The biaxial strain in the (001) plane that brings ZrRu (CsCl type) to the wanted density

For ZrRu (CsCl type), I look for the biaxial strain in the (001) plane at which the density comes to 9.616 g/cm³, within 0.040 g/cm³, using PBEsol in the unnamed plane-wave code. I can run the calculations at -3, -1.5, 0, +1.5 and +3 % and at no other settings.

At 0 %, the first run comes out at 9.460 g/cm³. The value so far is too low. Since stretching a crystal usually lowers its density, I move to −1.5 %, which gives 9.634 g/cm³. This lies within the tolerance, so I stop the search.